The aim is to identify the strain along [0001] under uniaxial stress for which the transverse strain of Ru4Si3Ge (R3) equals 0.16 % to within 0.03 %. This is addressed by calculations with CP2K at the PBE level. The set of settings for which runs are possible is limited to -1.5, -0.75, +0.75 and +1.5 %.

Starting at −1.5 %, the calculation yields 0.36 %.

The last value was found to be too high. This points to the side of −0.75 %, because a crystal that is stretched in one direction usually shrinks across it, and a value of 0.18 % was obtained with that setting.

This result meets the target within the tolerance. The search was accordingly concluded, two runs having been made in all.